Task: among 10 crystals that contain gold, find one with a density of 19.318 g/cm³ ± 0.400 g/cm³. Each candidate is calculated separately with PET-OMAD-S in UPET 0.3.1.

The mean atomic mass of each candidate, known beforehand, is listed below.

| candidate | mean atomic mass (u) |
|---|---|
| Ag2Au3Pt4Sn3 (P-3m1) | 161.9 |
| TaAu3 (Fm-3m) | 193.0 |
| BaGaAu4 (P6/mmm) | 165.8 |
| AuW (CsCl type) | 190.4 |
| Au3Pd2Ir (C2/m) | 166.0 |
| BeAu (CsCl type) | 103.0 |
| K10Au2AsP3 (P3m1) | 59.5 |
| CuAu (CsCl type) | 130.3 |
| KAu3IN (P3m1) | 128.5 |
| Au3Ge (Fm-3m) | 165.9 |

The mean atomic mass serves as a guide here, since earlier results for crystals that contain gold show that a higher mean atomic mass mostly comes with a higher density. First run: Au3Pd2Ir, giving 17.698 g/cm³. The result is below the target. We move to a higher mean atomic mass and take AuW (190.4 u), which gives 19.420 g/cm³. That is the crystal sought. Search complete after two runs.